A crystal with the wanted substitution energy among point defects in crystals that contain aluminium

The task is to find, among 10 point defects in crystals that contain aluminium, one with a substitution energy of 2.567 eV within 0.200 eV. The substitution energy is calculated with PBEsol in VASP 6.6.1, candidate by candidate. The distance to the site's neighbours of each candidate is known from earlier calculations:

\begin{tabular}{lrrr}
\hline
candidate & crystal structure & defect & mean distance to neighbours (Å) \\
\hline
AlGa2P3 & P6\_3mc & Se-doped, cell of 36 atoms & 2.52 \\
LiAlO2 & R-3m & P-doped, −0.75\% biaxial strain in the (0001) plane, cell of 28 atoms & 2.25 \\
Sc2AlN3 & P-3m1 & O-doped, cell of 24 atoms & 2.20 \\
AlCu & WC type & Co-doped, cell of 36 atoms & 2.64 \\
Al3GaB2N6 & Cm & Zn-doped, cell of 36 atoms & 1.96 \\
Al2Fe3Si3 & P-1 & Ga-doped, cell of 32 atoms & 2.56 \\
AlGaCu2O4 & P-3m1 & Ge-doped, −1.2\% biaxial strain in the (0001) plane, cell of 32 atoms & 1.96 \\
AlMoB & Cmcm & Pb-doped, cell of 30 atoms & 2.55 \\
Al4SbAs2P & R3m & Te-doped, cell of 32 atoms & 2.69 \\
Sc3AlN4 & I4/mmm & In-doped, cell of 32 atoms & 2.31 \\
\hline
\end{tabular}

The choice is guided by earlier results for point defects in crystals that contain aluminium: there, a larger distance to the site's neighbours mostly means a lower substitution energy. The first calculation, for Ga-doped Al2Fe3Si3, gives 1.020 eV. Since the value is too low, we pick Se-doped AlGa2P3, whose distance to the site's neighbours is smaller at 2.52 Å. The result is 0.592 eV. Contrary to the rule of thumb, Se-doped AlGa2P3 moved the result away from the target. Distance to the site's neighbours alone does not decide it, and we go on. Since the value is too low, we pick P-doped LiAlO2, whose distance to the site's neighbours is smaller at 2.25 Å. The result is 9.928 eV. This is too high, so next is a crystal with a larger distance to the site's neighbours: In-doped Sc3AlN4, with 2.31 Å. It gives 2.592 eV. This crystal fits the target within tolerance, so the search stops here.